The task is to determine the biaxial strain in the (100) plane that brings the mean nearest-neighbour distance of TiGeO4 (Cmmm) to 1.9054 Å, allowing a deviation of 0.0004 Å. Each run is a rigid-ion Morse calculation in LAMMPS 22 Jul 2025. Consider only -2, -1, 0, +1 and +2 %, since runs at any other setting are not possible here.

Start with 0 %. The result is 1.9065 Å. The current result is too high. It is known that stretching a crystal usually moves its atoms apart. The search therefore moves to -2 %, which gives 1.8990 Å. Between -2 % and 0 % the value passes the target, so the next setting is -1 %. The result is 1.9056 Å. This lies within the tolerance, and the search ends.